Search over biaxial strain in the (11-20) plane for a chosen density of Ba3CaRu2O9 (P-3m1)

Goal: find the biaxial strain in the (11-20) plane that brings the density of Ba3CaRu2O9 (P-3m1) to 6.40 g/cm³, give or take 0.01 g/cm³. Method: PBEsol, code: VASP. Calculations can be done at -2, -1, 0, +1 and +2 %, and at no other setting.

Starting point: 0 %, which gives 6.55 g/cm³. Our last value was too high, and since stretching a crystal usually lowers its density, we know where to look next. The run at +1 % gives 6.48 g/cm³. The linear estimate from the two latest results is about +2.1 %. At +2 %, the nearest available setting, the result is 6.40 g/cm³. This is within the tolerance, and the search is complete after three runs.